### A search among crystals that contain scandium for a prescribed minimum direct gap

The question addressed is which of 15 crystals that contain scandium reaches a minimum direct gap of 1.33 eV, within 0.10 eV. The minimum direct gap is obtained candidate by candidate from PBEsol calculations in Quantum ESPRESSO. Earlier calculations provide the formation energy for every candidate, as given in the following table.

\begin{tabular}{lr}
\hline
candidate & formation energy (eV/atom) \\
\hline
YSc2Al2N5 (Immm) & -1.55 \\
Cs2ScAgCl6 (P-3m1) & -1.86 \\
ScBiO3 (R3m) & -2.38 \\
ScGaIn2N4 (R-3m) & -0.46 \\
ScGaIn2P4 (P3m1) & -0.39 \\
ScTaO4 (P-1) & -3.28 \\
YSc3GaN5 (R3m) & -1.62 \\
YScAlN3 (C2/m) & -1.56 \\
YSc2GaN4 (P2/m) & -1.45 \\
ScAl2Ga3N6 (P31m) & -1.08 \\
ScInO3 (I4/mcm) & -2.05 \\
ScAl2In3N6 (C2/m) & -0.63 \\
ScAlO3 (Pnma) & -3.38 \\
ScAlAs2 (P3m1) & -0.57 \\
LaMgScO4 (I4mm) & -3.04 \\
\hline
\end{tabular}

Since earlier results for crystals that contain scandium show a smaller minimum direct gap mostly where the formation energy is higher, the candidates are chosen with this in view.

The search begins with ScAlO3, which gives 4.85 eV.

As the result exceeds the target, the next candidate should have a higher formation energy. ScAl2In3N6, at -0.63 eV/atom, is chosen and yields 2.24 eV.

The value is above the target. A higher formation energy is therefore sought, and ScGaIn2N4 (-0.46 eV/atom) is calculated next, giving 1.29 eV.

Accordingly, this is the crystal sought, and the search is concluded.